## Search over pressure for a prescribed density in Sr2ZrNbO6 (P4/mmm)

Calculations with PET-OMat-S in UPET were used to find the pressure that brings the density of Sr2ZrNbO6 (P4/mmm) to 5.60 g/cm³ within 0.02 g/cm³. Within this data set, the setting takes the values 0, 4, 8 and 16 GPa only.

Starting at 0 GPa, the calculation gives 5.35 g/cm³. Because pressure raises the density and the present value is too low, setting 8 GPa was taken next. It gave 5.61 g/cm³. The deviation from the target of 5.60 g/cm³ is within the tolerance, and the search ends after two runs. The setting that would give exactly 5.60 g/cm³, interpolated between the runs, is about 7.69 GPa.